There are 11 crystals of space group Pa-3 to choose from, and the one wanted has an effective hole mass of 0.899 mₑ, to within 0.030 mₑ. Its effective hole mass is found by calculations with PBEsol in VASP, done for one candidate after another. The following table shows the minimum direct gap of the candidates, which is known from earlier calculations.

```json
[
  {"candidate": "PtP2", "minimum direct gap (eV)": 1.555},
  {"candidate": "ZnN2O6", "minimum direct gap (eV)": 3.418},
  {"candidate": "AlHO2", "minimum direct gap (eV)": 5.434},
  {"candidate": "MgSe2", "minimum direct gap (eV)": 1.746},
  {"candidate": "CdSe2", "minimum direct gap (eV)": 0.747},
  {"candidate": "CdTe2", "minimum direct gap (eV)": 0.471},
  {"candidate": "AlAs", "minimum direct gap (eV)": 0.338},
  {"candidate": "AlP", "minimum direct gap (eV)": 1.050},
  {"candidate": "ZnSe2", "minimum direct gap (eV)": 0.835},
  {"candidate": "AlN", "minimum direct gap (eV)": 2.200},
  {"candidate": "MgTe2", "minimum direct gap (eV)": 1.006}
]
```

The choice of candidates was guided by a trend seen in earlier results for crystals of space group Pa-3: those with a larger minimum direct gap mostly have a larger effective hole mass.

1. Starting with AlP, the effective hole mass comes out as 0.302 mₑ.
2. The value is too low. The next choice is therefore AlN, which has a larger minimum direct gap of 2.200 eV, and its result is 0.761 mₑ.
3. This is too low, so the next candidate has a larger minimum direct gap: ZnN2O6, with 3.418 eV. It gives 3.402 mₑ.

Taking the results so far together with the rule that guided the search, the crystal we were looking for should have a minimum direct gap between 2.200 eV and 3.418 eV. None of the remaining candidates falls in that range, so the search ends here without a match. The closest result was that of AlN, at 0.761 mₑ.